Which of 12 crystals that contain palladium has a degree of spin polarisation near the Fermi level of 68.5 %, within 2.0 %? To find out, we calculate the degree of spin polarisation near the Fermi level with r2SCAN in VASP for one candidate after another.

The table below lists the volume per atom of each candidate, taken from earlier calculations.

```
candidate	volume per atom (Å³)
Ni3Pd (Fm-3m)	11.9
Mn2CoPd (P4/mmm)	13.4
NiPd (P-3m1)	13.1
V3Pd3Pt2Ge2 (P3m1)	17.4
CoPdPtRu (Pmmm)	14.2
PdRuGe (P4/nmm)	15.3
MnCoPd6 (P4/mmm)	14.6
Ni2Pd (P-3m1)	12.3
CoNiPdPt (P2/m)	13.3
SmGa3Pd (I-4m2)	19.2
MnNiPdPt (P2/m)	14.0
FePd (R-3m)	13.8
```

We rely on a trend seen in earlier results for crystals that contain palladium. Those with a larger volume per atom mostly have a lower degree of spin polarisation near the Fermi level. The search begins with MnNiPdPt, and the result is 44.2 %. The value lies below the target. The next candidate, Ni3Pd, has a smaller volume per atom of 11.9 Å³ and yields 72.2 %. A straight line through the two latest results meets the target at a volume per atom of about 12.2 Å³, so the next candidate is Ni2Pd, at 12.3 Å³. It yields 75.5 %. This did not go as the rule of thumb suggested: Ni2Pd is further from the target. The volume per atom is only part of the picture, so we continue. Since the result exceeds the target, the next choice is NiPd, whose volume per atom of 13.1 Å³ is larger. It yields 77.5 %. With NiPd the value moved the wrong way, despite its volume per atom. Other factors matter too, and the search goes on. Since the result exceeds the target, the next choice is FePd, whose volume per atom of 13.8 Å³ is larger. It yields 69.0 %. This is the crystal we were looking for, and the search ends here.